For V2InC (P6_3/mmc), which biaxial strain in the (0001) plane gives a volume per atom of 13.47 Å³, within 0.05 Å³? Each run is an r2SCAN calculation in VASP. Only the following settings are available: -3, -1.5, 0, +1.5 and +3 %.

First run: 0 %, giving 13.26 Å³. Because stretching a crystal usually gives it more volume and the current value is too low, the next setting to try is +1.5 %. This yields 13.50 Å³. The target was 13.47 Å³. This result is within the tolerance, so the search ends. Exactly 13.47 Å³ lies at roughly +1.31 %, by interpolation between the runs.